This search asks which of 11 crystals that contain silicon reaches a minimum direct gap of 6.858 eV, within 0.300 eV. The minimum direct gap is computed for a single candidate at each step, with HSE06 in Quantum ESPRESSO 7.5. All calculations start from structures relaxed earlier with PBEsol. Here are the candidates together with their known mean atomic mass.

| candidate | structure | mean atomic mass (u) |
|---|---|---|
| Li2CdSiS4 | I-42m | 35.3 |
| Ti2SiO6 | C2 | 24.4 |
| Si2CO6 | C2 | 18.2 |
| KAlSi | half-Heusler | 31.4 |
| CdAg2SiS4 | I-42m | 60.6 |
| CrSi2 | P6_422 | 36.1 |
| SiO2 | P3_221 | 20.0 |
| ScAlSi2O7 | C2 | 21.8 |
| TiSiO4 | F-43m | 23.3 |
| SiC | zinc blende | 20.0 |
| LuScSi2O7 | C2 | 35.3 |

Earlier results give us a hint for crystals that contain silicon. Those whose mean atomic mass is higher mostly have a minimum direct gap that is smaller, so we pick candidates with that in mind. The first candidate is CrSi2, with a minimum direct gap of 1.458 eV. That is too low, so the next candidate should have a lower mean atomic mass: Si2CO6, with 18.2 u. It gives 8.335 eV. Linear estimate from the last two results: a mean atomic mass of about 22.0 u. The nearest remaining candidate is ScAlSi2O7, with 21.8 u, and it gives 6.695 eV. This is close enough, so the search ends with this crystal after three runs.